### A search among crystals that contain gallium for a chosen band gap

Among 9 crystals that contain gallium, we look for a band gap of 0.59 eV, within 0.05 eV. Calculations with PBE in GPAW test the candidates one after another. Each crystal structure was first relaxed with r2SCAN, then used in these calculations. The mean atomic mass of each candidate is already known:

```
candidate,structure,mean atomic mass (u)
Zr2Hf4AlGa,Pmm2,124
Zr2Ga,I4/mcm,84
Al2Ga3Sb4As,Cm,83
GaAlSb2,Cm,85
GaAlAs2,Cm,62
GaIn2,P-62m,100
GaAlP2,Cm,40
Ga2HgS4,Aem2,67
GaInSe3,P6_3/mmc,84
```

For crystals that contain gallium, earlier results help. When the mean atomic mass is higher, the band gap is mostly smaller. The choice follows this trend.

Candidate one is Ga2HgS4. Its calculated band gap is 1.07 eV.

The value is above the target. Next is Zr2Ga, with a higher mean atomic mass of 84 u. It gives 0.00 eV.

By a straight line through the last two points, the target needs a mean atomic mass near 75 u. Al2Ga3Sb4As is closest, at 83 u, and gives 0.57 eV.

The result matches 0.59 eV within the tolerance. The search among the crystals stops here.